Looking through crystals that contain silicon for a target minimum optical phonon frequency

Using PBE in CP2K 2026.2, we search 11 crystals that contain silicon for one with a minimum optical phonon frequency of 50.61 cm⁻¹, allowing a deviation of 5.00 cm⁻¹. Candidates are calculated one at a time. Earlier calculations give the bulk modulus for every candidate, as shown in the following table.

| candidate | bulk modulus (GPa) |
|---|---|
| Si7Ge (P-43m) | 84 |
| MoSi2 (P6_222) | 207 |
| Si5GeSn2 (Pmm2) | 66 |
| GaAgSi (half-Heusler) | 69 |
| NiPtSiGe (P4mm) | 148 |
| SiGe9 (Imm2) | 62 |
| ZnHgSiSe4 (I-4) | 32 |
| SrLi2Si2 (I4/mmm) | 37 |
| TiNiSi (half-Heusler) | 158 |
| NiPtSi (half-Heusler) | 187 |
| WSiC2 (P3m1) | 224 |

Earlier results for crystals that contain silicon show that those with a higher bulk modulus mostly have a higher minimum optical phonon frequency. We use this to guide the choice of the next candidate. The search starts with SiGe9, which gives 65.67 cm⁻¹. Since the result is above the target, we look for a lower bulk modulus. SrLi2Si2, at 37 GPa, gives 130.22 cm⁻¹. The result for SrLi2Si2 went the wrong way, despite the rule of thumb. The bulk modulus alone does not settle the question, so we keep searching. Since the result is above the target, we look for a lower bulk modulus. ZnHgSiSe4, at 32 GPa, gives 48.88 cm⁻¹. With a result this close to 50.61 cm⁻¹, this crystal is the answer, found after three runs.